**A target formation energy among crystals that contain silicon**

Sought: a crystal among 12 crystals that contain silicon with a formation energy of -0.62 eV/atom, to within 0.07 eV/atom. Calculations use PBEsol in VASP, one candidate after another. The following values of volume per atom for the candidates come from earlier calculations.

| candidate | structure | volume per atom (Å³) |
|---|---|---|
| HfSi2N4 | Cc | 10.59 |
| Hf2Nb3SiCN3 | Imm2 | 12.21 |
| Si3GeSn2As8 | Pm | 24.55 |
| Os4Si3Ge | R3 | 13.70 |
| NbSi7C8 | Cm | 10.82 |
| Hf2SiN4 | Cc | 11.45 |
| SiSn3O8 | C2/m | 11.00 |
| Au2HgSiTeSe3 | Cm | 25.20 |
| V2NiMoSi2 | R3m | 13.66 |
| CoNiSiGe | P4mm | 11.84 |
| Si7Ge2Sn7 | P3m1 | 26.20 |
| NbMoSiC | P3m1 | 12.95 |

Earlier results for crystals that contain silicon show that those with a larger volume per atom mostly have a higher formation energy, and this guides the choice.

1. The first candidate is NbMoSiC, and its formation energy comes out as -0.26 eV/atom.
2. Since the value is too high, HfSi2N4 follows, with its smaller volume per atom of 10.59 Å³. The result is -1.28 eV/atom.
3. A linear estimate puts the target near a volume per atom of 12.12 Å³, so Hf2Nb3SiCN3, the nearest remaining at 12.21 Å³, comes next. The result is -0.96 eV/atom.

The results and the rule behind the search point to a volume per atom between 12.21 Å³ and 12.95 Å³, and none of the untried candidates lies within that range. Of the crystals computed in three runs, Hf2Nb3SiCN3 came closest, at -0.96 eV/atom.